## Screening films with (001) faces by their surface energy

Our task is to find a crystal. It should have a surface energy of 2.38 J/m², within 0.06 J/m². The candidates are 12 films with (001) faces, and we calculate them one by one with rigid-ion Morse in LAMMPS.

Earlier calculations give the mean nearest-neighbour distance of each candidate. The table below lists these values.

```
candidate     crystal structure    film  mean nearest-neighbour distance (Å)
Mg2ZnO3(001)             I4/mmm  12.7 Å                                2.099
Sr2TiO4(001)             I4/mmm   6.3 Å                                2.183
SiO2(001)                rutile  12.1 Å                                1.695
CaO(001)              rock salt  14.5 Å                                2.387
SnO2(001)                  Pbcn   5.2 Å                                1.978
LiScO2(001)            P4_12_12   8.2 Å                                1.979
GeO2(001)                rutile   5.8 Å                                1.731
MgTiO3(001)                C2/m  11.8 Å                                1.886
SrZrO3(001)                Pnma   8.7 Å                                2.152
GeSnO4(001)              P2_1/c   5.1 Å                                1.841
MgZnO2(001)            I4_1/amd   8.5 Å                                2.084
ZrO2(001)              P4_2/mnm   8.2 Å                                2.042
```

For films with (001) faces, a larger mean nearest-neighbour distance mostly goes with a lower surface energy. Earlier results show this. It helps us pick the next candidate.

We start with MgTiO3(001). The calculation gives 1.02 J/m². This falls short of the target. Next we look for a smaller mean nearest-neighbour distance. We take SiO2(001), whose mean nearest-neighbour distance is 1.695 Å. It yields 2.40 J/m². So this crystal matches the target of 2.38 J/m². We can stop the search now.